### Crystals of space group P6_3/mmc: finding a crystal by its mean nearest-neighbour distance

The question: which of 12 crystals of space group P6_3/mmc has a mean nearest-neighbour distance of 2.361 Å, within 0.020 Å? The mean nearest-neighbour distance is calculated with PBE+D3(BJ) in VASP 6.6.1, for one candidate at a time. For each candidate we already have the mean atomic mass:

```
candidate  mean atomic mass (u)
SrAgAs                     90.1
CsMgBr3                    79.4
ZrS2                       51.8
CuS2                       42.6
CdSe                       95.7
In3Au                     135.4
Mg2NbTe2                   79.3
PtS2                       86.4
VSbSe4                     81.4
Mg2SbSe2                   65.7
MoSe2                      84.6
SiS2                       30.7
```

For crystals of space group P6_3/mmc, earlier results link mean atomic mass and mean nearest-neighbour distance. Where the mean atomic mass is higher, the mean nearest-neighbour distance is mostly larger too. That steers the search.

1. Our first choice is CsMgBr3. The calculation gives 2.898 Å.
2. That is too high. So we pick a crystal with a lower mean atomic mass: SiS2, whose mean atomic mass is 30.7 u. It gives 2.355 Å.

That matches 2.361 Å. The search ends after two runs.